Among 14 crystals that contain nickel, the search looks for a formation energy of -0.88 eV/atom, within 0.04 eV/atom. Each candidate is calculated in turn with PBEsol in VASP. The table lists the mean nearest-neighbour distance of every candidate, taken from earlier calculations.

```
candidate     structure  mean nearest-neighbour distance (Å)
Ta6AlNi            Pm-3                               2.6042
MnNiRhGe          F-43m                               2.5452
YNi2P2           I4/mmm                               2.3861
Mn2NiO3           P-3m1                               2.1178
NiSnTe2            R-3m                               2.7523
AlNi2Cu3AgSn       Pmm2                               2.6127
SrTiNi2As2          R3m                               2.4295
FeNi2         CdI2 type                               2.4642
NiAg4PdSn2           Pm                               2.7829
TaAl2CoNi2         Amm2                               2.4846
MnCoNi5Os          Pmm2                               2.4734
NiCu2Ru2           Immm                               2.4721
Ni3S4             Fd-3m                               2.1804
CoNiW2             Pmmm                               2.6167
```

Guide for crystals that contain nickel, from earlier results: a larger mean nearest-neighbour distance mostly comes with a higher formation energy.

Calculated first, NiCu2Ru2 has a formation energy of 0.13 eV/atom. That is too high, so a crystal with a smaller mean nearest-neighbour distance is next: Mn2NiO3, at 2.1178 Å. It gives -1.00 eV/atom. On a straight line through the last two points, the target lies near a mean nearest-neighbour distance of 2.1554 Å. Ni3S4 (2.1804 Å) is nearest and yields -0.48 eV/atom. After three runs, the search stops without a result. The results so far and the rule behind the search put the mean nearest-neighbour distance of the wanted crystal between 2.1178 Å and 2.1804 Å. No untried candidate lies in that range. The closest result was Mn2NiO3, with -1.00 eV/atom.